My goal was a strain normal to the plane of -2.63 % for BAsO4 (I-4), within 0.30 %, by adjusting the biaxial strain in the (001) plane. I did the calculations in VASP at the optB86b-vdW level. Runs are possible only at -3, -1.5, +1.5 and +3 %.

I started at -3 % and got 2.77 %. The last result was too high, and since a crystal that is stretched in a plane usually gets thinner across it, +1.5 % was the sensible next setting. That run gave -1.38 %. The last two runs, joined by a straight line, point to about +2.9 %. I went with +3 %, the closest I could do, which gave -2.72 %. So +3 % is the answer, with -2.72 %. I needed three runs to get there.

Below are all the runs I just described, in the order I made them.

| strain (%) | normal strain (%) |
|---|---|
| -3 | 2.77 |
| 1.5 | -1.38 |
| 3 | -2.72 |